# Pressure and the density of HfWSe5 (I4mm)

At which pressure does the density of HfWSe5 (I4mm) reach 4.663 g/cm³, within 0.020 g/cm³? This is answered by calculations with PBE in VASP 6.6.1. Runs can be carried out at 0, 1, 2 and 3 GPa, and at no other setting.

Starting at 0 GPa, the calculation gives 4.416 g/cm³.

So far the value is too low. It is known that pressure raises the density. The search therefore moves to 2 GPa, with the result 4.650 g/cm³. This is within the tolerance, so the search ends.